We look for the biaxial strain in the (0001) plane that brings the density of Ga3InSe3S (P3m1) to 5.014 g/cm³ (tolerance 0.009 g/cm³), calculating with SevenNet-l3i5+D3(BJ) in SevenNet 0.13.0. The available settings are -2.4, -1.6, -0.8 and 0 %, and no others.

Run one is at 0 % and yields 4.900 g/cm³. So far the result is too low. We know that stretching a crystal usually lowers its density. That points to −0.8 %, which gives 4.957 g/cm³. The linear estimate from the last two runs is about −1.60 %. The closest available setting is −1.6 %, and it gives 5.014 g/cm³. That is within the tolerance, so the search stops here.